This search looks for the strain along [100] under uniaxial stress at which the volume per atom of TiTaC2 (Pmmn) comes to 10.805 Å³, to within 0.008 Å³. r2SCAN calculations, run in the unnamed plane-wave code. We can compute at 0, +0.8, +1.6 and +2.4 %, and at no setting in between.

First run at 0 % gives 10.650 Å³.

As stretching a crystal usually gives it more volume, a value that is too low calls for a step toward +0.8 %. That run gives 10.701 Å³.

Drawing a line through the last two results gives about +2.43 %. At +2.4 % the result is 10.803 Å³.

That meets the target of 10.805 Å³ within tolerance. Search closed after three runs.